Which of these 15 crystals of 5 elements has a band gap of 4.50 eV, within 0.20 eV? We find out by running PBE in GPAW on one candidate at a time. Here is the formation energy for each candidate, taken from earlier calculations.

| candidate | formation energy (eV/atom) |
|---|---|
| Ba3Zn3P2TeO14 (P321) | -2.18 |
| KCaCO3F (P-6m2) | -2.45 |
| Si3GeC2S2O2 (P1) | -0.63 |
| Mg4Cd2Te3Se2S (Cm) | -0.88 |
| SrZrSnPbO6 (I-4) | -2.35 |
| YSc2AlIn2N6 (C2) | -0.90 |
| CsRbScInF6 (F-43m) | -3.04 |
| Sc2Ta2AlGa3Si4 (C2) | -0.27 |
| LaYScAlO6 (R3) | -3.36 |
| SrNbCrGeO6 (F-43m) | -2.17 |
| Mg2Zn2Te2SeS (P4mm) | -0.64 |
| AlGa2InSb3As (Cm) | -0.17 |
| Al6GaInB4As12 (P1) | -0.12 |
| MnFeNiPdPt4 (Amm2) | -0.24 |
| Ca3Zn6BiAs3P2 (P31m) | -0.59 |

If we look at earlier results for crystals of 5 elements, a higher formation energy mostly comes with a smaller band gap. We choose the next candidate with that in mind. First up is Ba3Zn3P2TeO14. It comes out at 2.88 eV. The result is below the target, so we go for a lower formation energy. With LaYScAlO6, at -3.36 eV/atom, we get 4.54 eV. So this is the crystal we are looking for, and we stop after two runs.